Setting the mean nearest-neighbour distance of ZrSeS (P3m1) by adjusting the biaxial strain in the (0001) plane

Which biaxial strain in the (0001) plane brings the mean nearest-neighbour distance of ZrSeS (P3m1) to 2.6330 Å, give or take 0.0010 Å? The calculations below, done with PET-MAD-S 1.6+D3(BJ) in UPET, settle it. Runs were only possible at 0, +1, +2 and +3 %, so the answer is limited to those points.

First try: 0 %, which gives 2.6071 Å.

Given that stretching a crystal usually moves its atoms apart and that the result is too low, +2 % is next. That run returned 2.6237 Å.

From a linear estimate through the last two runs, the target should be near +3.1 %. The closest available setting, +3 %, gives 2.6323 Å.

That matches 2.6330 Å within tolerance, so the search is done.